### Which of the crystals of space group I-42m has the desired lattice parameter a?

Calculations with r2SCAN+SOC in the unnamed code are used to identify which of 13 crystals of space group I-42m reaches a lattice parameter a of 5.481 Å, within 0.060 Å, by taking the candidates one at a time. We already have the mean atomic mass for all candidates, and it is listed below.

| candidate | mean atomic mass (u) |
|---|---|
| CdAg2SiTe4 | 108.3 |
| VAg3O4 | 54.8 |
| VCu3O4 | 38.2 |
| K3VO4 | 29.0 |
| Li2HgPbTe4 | 116.5 |
| ZrHf3O8 | 62.9 |
| Cu2HgGeS4 | 66.1 |
| CdAg2SnTe4 | 119.7 |
| CaRu4Sn6 | 105.1 |
| Hf3TiO8 | 59.3 |
| Na3VO4 | 23.0 |
| CdAg2GeTe4 | 113.9 |
| Cu3SbS4 | 55.1 |

Since earlier results for crystals of space group I-42m show that a higher mean atomic mass mostly goes with a larger lattice parameter a, the mean atomic mass of each candidate serves as a guide in choosing which one to try.

The search begins with CaRu4Sn6, which yields 6.888 Å.

Because the last value is too high, the next candidate should have a lower mean atomic mass. VCu3O4, at 38.2 u, is chosen and yields 4.534 Å.

A linear estimate from the last two results places the target at a mean atomic mass of roughly 65.1 u. Among those left, Cu2HgGeS4, with 66.1 u, is nearest, and its result is 5.494 Å.

This crystal is therefore the one the search was looking for.